Screening crystals that contain selenium for a given Young's modulus

To find which of 14 crystals that contain selenium has a Young's modulus of 67.4 GPa within 2.0 GPa, I calculated the candidates one by one with Stillinger-Weber in LAMMPS 22 Jul 2025.

Each candidate's volume per atom was already available from earlier calculations. I list them here.

\begin{tabular}{lrr}
\hline
candidate & structure & volume per atom (Å³) \\
\hline
Cd5HgSe2S4 & P3m1 & 25.81 \\
Hg2SeS & R3m & 26.57 \\
Hg4Te3Se & P-4m2 & 32.25 \\
Cd2Hg2Te3Se & Cm & 32.29 \\
Cd4Te2SeS & Cm & 29.93 \\
Zn3HgSe4 & P3m1 & 24.02 \\
Hg2SeS & Cc & 26.58 \\
Hg5Te4Se & R3m & 32.53 \\
ZnHg3Te2Se2 & Cm & 29.34 \\
Zn2Cd2HgSe4S & Cm & 25.07 \\
CdHg2Se3 & Cm & 28.00 \\
Zn3CdSe4 & P3m1 & 23.92 \\
Cd6Se5S & P3m1 & 27.19 \\
CdHgTeSe & R3m & 30.68 \\
\hline
\end{tabular}

Earlier results for crystals that contain selenium show that those with a larger volume per atom mostly have a lower Young's modulus. I used this to guide the choice of the next candidate.

The first candidate is Hg2SeS (Cc), whose Young's modulus comes out as 57.1 GPa. Because this is too low, I picked Zn3HgSe4 next, with a smaller volume per atom (24.02 Å³). The calculation yields 66.5 GPa. The search therefore ends here, with this crystal as the one sought.